# Locating the biaxial strain in the (001) plane at which InAs (zinc blende) reaches a target mean nearest-neighbour distance

At which biaxial strain in the (001) plane does the mean nearest-neighbour distance of InAs (zinc blende) reach 2.6895 Å, within 0.0020 Å? This is answered with PBE calculations in VASP 6.6.1. Runs are available only at -2, -1, 0, +1 and +2 %.

The first run, at 0 %, gives 2.6804 Å.

The result so far is too low, and stretching a crystal usually moves its atoms apart. This points to +1 %, which gives 2.6885 Å. This is within tolerance. The search ends.